We want the pressure at which ZrTiS4 (P-4m2) has a volume per atom of 16.361 Å³, to within 0.100 Å³. The runs use LDA in VASP. The available settings are 0, 4, 8, 12 and 16 GPa. There are no runs at any other setting.

The first run is at 0 GPa and gives 18.428 Å³.

We know that pressure lowers the volume per atom. With the current value too high, that points to 8 GPa, and the run there gives 17.262 Å³.

Draw a straight line through the last two points: it hits the target near 14.2 GPa. We take 16 GPa, the closest setting, and get 16.401 Å³.

That is within the tolerance, so the search stops here.